The question is which of 11 crystals with the cubic perovskite structure has a lattice parameter a of 4.735 Å, within 0.050 Å. I calculate the lattice parameter a with PBE in VASP, one candidate at a time. Each candidate's mean atomic mass, already known beforehand, is in the table below.

| candidate | mean atomic mass (u) |
|---|---|
| TlHgBr3 | 129 |
| CdIrS3 | 80 |
| CsSnI3 | 126 |
| KSbF3 | 44 |
| InMoTe3 | 119 |
| WMoSe3 | 103 |
| CdSeS3 | 58 |
| LiNbO3 | 30 |
| CsPbBr3 | 116 |
| ScBiTe3 | 127 |
| DyMgSb3 | 110 |

Earlier results for crystals with the cubic perovskite structure show that those with a higher mean atomic mass mostly have a larger lattice parameter a, and I use that to guide the choice. My first calculation is for InMoTe3 and gives 5.380 Å. The value is too high. Next is CdIrS3, with a lower mean atomic mass of 80 u, and it gives 4.716 Å. This lies within the tolerance, so the search ends with this crystal after two runs.